# Which of the films with (100) faces that contain sulfur has the wanted ionisation energy?

Using LDA in VASP, we search 9 films with (100) faces that contain sulfur for one with an ionisation energy of 5.7 eV, allowing a deviation of 0.1 eV. Candidates are calculated one at a time. Before these calculations, the structures had been relaxed with another method, HSE06. We start from the band gap of each candidate, which earlier calculations have already provided:

```
candidate          crystal structure    film  band gap (eV)
Ag2SnSeS2(100)                Cmc2_1  18.3 Å          0.532
K2S3(100)                     Cmc2_1  14.3 Å          1.277
AlCu2BS4(100)                    I-4   7.6 Å          1.153
Sr2ZnCu2S2O2(100)             I4/mmm   7.9 Å          0.612
Mg2AlAgS4(100)                 I-42m  14.2 Å          1.345
SrS3(100)                       Aea2  16.9 Å          0.988
Cu2SiS3(100)                  Cmc2_1  10.8 Å          1.684
Mg2ZnSe2S(100)                Cmc2_1  18.5 Å          2.343
Ag3AsS4(100)                  Pmn2_1   3.9 Å          1.418
```

Among films with (100) faces that contain sulfur, earlier results suggest that the ionisation energy is mostly higher when the band gap is larger. The search makes use of this trend.

The first candidate is Mg2ZnSe2S(100), with an ionisation energy of 6.2 eV. The value lies above the target. We therefore choose a crystal with a smaller band gap, namely Ag3AsS4(100) (1.418 eV), which gives 5.7 eV. Since this is close enough to 5.7 eV, we have found the crystal and stop here after two runs.